For WMoO6 (P4/n), what strain along [100] under uniaxial stress gives a minimum direct gap of 0.72 eV within 0.01 eV? Calculations with PBEsol, done in Quantum ESPRESSO, will tell us. The calculations can only be run at the following settings: -2, -1, 0, +1 and +2 %.

At 0 %, the starting point, the calculation yields 0.79 eV. The value is above the target. With only one point we cannot yet say in which direction to move, so we try -1 % next and get 0.83 eV. A straight line through the last two runs reaches the target at about +1.8 %. The nearest available setting is +2 %, which gives 0.57 eV. The results at 0 % and +2 % bracket the target. A run at +1 %, between the two, gives 0.72 eV. The value is within the tolerance, which completes the search after four runs.